Candidates: 12 crystals that contain tellurium. Target density 8.6 g/cm³ ± 0.2 g/cm³. One calculation per candidate, LDA, SIESTA 5.4.2. Mean atomic mass of each candidate, already known:

```
candidate            mean atomic mass (u)
Ga2Te2Se (R-3m)                     94.72
Zn6Te5Se (P31m)                     92.44
SrTe (rock salt)                   107.61
NbWTe4 (Pmn2_1)                    131.19
GaIn3Te2Se2 (P3m1)                 103.42
Mg3Te2Se (P3m1)                     67.85
Mg2Al2Te2S3 (P-3m1)                 50.44
GaAgTeSe (R3m)                      96.04
Hg5Te3Se2 (I-4m2)                  154.37
ZrTeSe (C2/m)                       99.27
In2TeSe (P3m1)                     109.05
NbPt2Te2Se4 (C2/m)                 117.13
```

Earlier results for crystals that contain tellurium show that a higher mean atomic mass mostly goes with a higher density. This guides the choice of candidates here.

1. Start with GaAgTeSe: 6.5 g/cm³.
2. To bring the result up, NbWTe4 is calculated next, with a higher mean atomic mass of 131.19 u. It gives 8.7 g/cm³.

This is the crystal sought. Search closed.